### Crystals of four elements screened by elastic constant C33

The search covers 11 crystals of four elements. Goal: an elastic constant C33 of 207.3 GPa, within 10.0 GPa. Each candidate is run separately with PBEsol in VASP. Candidates and their formation energy, from earlier calculations:

| candidate | formation energy (eV/atom) |
|---|---|
| Ca2MgSbN (P4/mmm) | −1.021 |
| TiAlCoCu (P4mm) | −0.373 |
| ZnPbAsP (P3m1) | 0.059 |
| La2Al3Ga3Pd4 (P6/mmm) | −0.825 |
| HfTi2CN2 (P3m1) | −1.616 |
| TaAlPb2O6 (P4/mmm) | −2.306 |
| AlGaAg2Se4 (I-4) | −0.492 |
| LaVBN (P4/nmm) | −0.841 |
| Ba2TaAlO6 (P4/mmm) | −3.064 |
| CsKNb2O6 (P4/mmm) | −2.516 |
| GaInCu2O4 (R-3m) | −1.248 |

For crystals of four elements, a higher formation energy has mostly come with a lower elastic constant C33 in earlier results, and the choice uses this. A first run on CsKNb2O6 returns an elastic constant C33 of 381.6 GPa. To bring the value down, the next candidate has a higher formation energy: GaInCu2O4 (−1.248 eV/atom). It returns 412.9 GPa. Against the tendency, GaInCu2O4 landed further from the target. Clearly formation energy alone does not decide. To bring the value down, the next candidate has a higher formation energy: ZnPbAsP (0.059 eV/atom). It returns 113.5 GPa. A straight line through the last two results puts the target at a formation energy of about −0.350 eV/atom. Closest among those left is TiAlCoCu (−0.373 eV/atom), which gives 214.4 GPa. That matches 207.3 GPa within the tolerance, so this is the crystal.